At which thickness of a film with (001) faces does the band gap of GeO2 (P4_12_12) reach 2.111 eV, within 0.005 eV? Calculations with PBE in VASP 6.6.1 answer this. Calculations are available only at the following settings: 5.5, 7.3, 9.1 and 11 Å.

We start at 7.3 Å and obtain 2.090 eV. Too low, then. One result alone does not show the direction, so the next run is at 9.1 Å. The result is 2.051 eV.

The direction was wrong, so we go the other way, to 5.5 Å. The result is 2.113 eV. This is within the tolerance of the target, so the search ends here.